In this exercise, the density of 11 crystals of space group P3m1 that contain antimony is calculated candidate by candidate with PET-OMat-S in UPET, until one is found at 5.154 g/cm³ within 0.040 g/cm³. For all candidates, the mean atomic mass is known in advance. The values are as follows.

```
candidate,mean atomic mass (u)
Al2InSbAs2,73.40
Ga5SbAs6,76.66
Ga3SbAsP,72.80
AlIn2Sb2N,85.69
AlSb2As3,82.54
AlGaIn4Sb6,107.21
AlBSbAs,58.62
BSbP2,48.63
In6SbAs5,98.77
B3Sb2P,51.15
AlGa5SbP5,54.35
```

For crystals of space group P3m1 that contain antimony, earlier results indicate that the density is mostly higher where the mean atomic mass is higher. The choice of candidate is guided accordingly.

For Al2InSbAs2, the first candidate, the density is found to be 4.410 g/cm³. As the result is too low, we proceed to AlGaIn4Sb6, whose mean atomic mass of 107.21 u is higher. The calculation gives 5.180 g/cm³. The value is within the tolerance of the target, and this crystal is the one sought.